Search among crystals of space group Pmm2 for a set formation energy

Search among 13 crystals of space group Pmm2 for a formation energy of −2.7747 eV/atom, tolerance 0.0900 eV/atom. Method: SevenNet-0 in SevenNet, one candidate per run. The mean atomic mass of each candidate is already known:

| candidate | mean atomic mass (u) |
|---|---|
| TaNbP2 | 84 |
| ZrPbBi2O6 | 81 |
| ZrTiPb2O6 | 65 |
| Ca2TaBiO6 | 57 |
| Zr2HfGeO8 | 47 |
| CuAu2Pd3Sn2 | 127 |
| Sr2TaBiO6 | 66 |
| Sr2TiSnO6 | 44 |
| PtIrWMo | 167 |
| TiHClO | 25 |
| TiSnPb2Se6 | 105 |
| ZrHf3Se8 | 105 |
| Hf2TaNbN4 | 86 |

In earlier results for crystals of space group Pmm2, mean atomic mass and formation energy mostly rise together. A higher mean atomic mass points to a higher formation energy. The next candidate is picked on that basis.

First candidate: ZrTiPb2O6. Its formation energy is −2.3894 eV/atom. The result is above target. We move to a lower mean atomic mass and pick Zr2HfGeO8 (47 u). Result: −2.8346 eV/atom. This crystal fits the target −2.7747 eV/atom. The search ends here, after two runs.